# Target volume per atom of Si8Ge3Sn2C3 (P3m1): scan in strain along [0001] under uniaxial stress

Target: volume per atom of Si8Ge3Sn2C3 (P3m1) equal to 18.426 Å³ (tolerance 0.020 Å³). Varied: strain along [0001] under uniaxial stress. Method: r2SCAN, the unnamed code. Runs exist for -1, 0, +1 and +2 % only. Other settings are not covered.

Run 1: 0 %, result 18.471 Å³. The current value is too high. Since stretching a crystal usually gives it more volume, the next setting is -1 %, which gives 18.373 Å³. No setting reaches the target. -1 % and 0 % are neighbouring settings whose results bracket 18.426 Å³, but neither lies within the tolerance. The closest is 0 %, with 18.471 Å³. Linear interpolation between the two results reaches 18.426 Å³ at about -0.5 %.